### Matching a required volume per atom within crystals that contain lithium

I am looking for a crystal among 11 crystals that contain lithium whose volume per atom is 17.5 Å³, give or take 0.3 Å³. Each candidate is calculated separately with MACE-MPA-0 in MACE.

The mean atomic mass is already known for every candidate and is listed below.

| candidate | mean atomic mass (u) |
|---|---|
| LiO (zinc blende) | 11 |
| Na2Li2SeO (R3m) | 26 |
| LiNbO3 (P4mm) | 30 |
| Na2LiGaAs2 (Cmce) | 45 |
| Li2CoSnS4 (I-42m) | 40 |
| LiTbBi (half-Heusler) | 125 |
| LiAl (Fd-3m) | 17 |
| Li2InCu (F-43m) | 48 |
| NaLiTaNbO6 (C2) | 40 |
| Cs4NaLi3Si2O8 (P1) | 42 |
| Li2PtSb (F-43m) | 83 |

Among crystals that contain lithium, a higher mean atomic mass has mostly gone with a larger volume per atom in earlier results, so I chose the next candidate on that basis.

Starting with Na2LiGaAs2, I obtain a volume per atom of 21.3 Å³.

That is too high, so the next candidate should have a lower mean atomic mass. I chose LiAl, whose mean atomic mass is 17 u. It gives 15.9 Å³.

A straight line through the last two points gives a target mean atomic mass of roughly 25 u. Among those left, Na2Li2SeO is closest at 26 u, and its result is 17.4 Å³.

That matches the target of 17.5 Å³, and the search ends after three runs.